# Finding the biaxial strain in the (001) plane that gives MnCoNiPt (Pmmm) a target mean nearest-neighbour distance

For MnCoNiPt (Pmmm), we search for the biaxial strain in the (001) plane that gives a mean nearest-neighbour distance of 2.6117 Å within 0.0002 Å, using PET-OMat-S in UPET. The data set contains runs at 0, +1.5, +3 and +4.5 % only.

The search begins at 0 %, which gives 2.5913 Å. So far the result is too low. Because stretching a crystal usually moves its atoms apart, the next run uses +1.5 % and obtains 2.6118 Å. This value falls within the tolerance of the target, so the search ends here after two runs.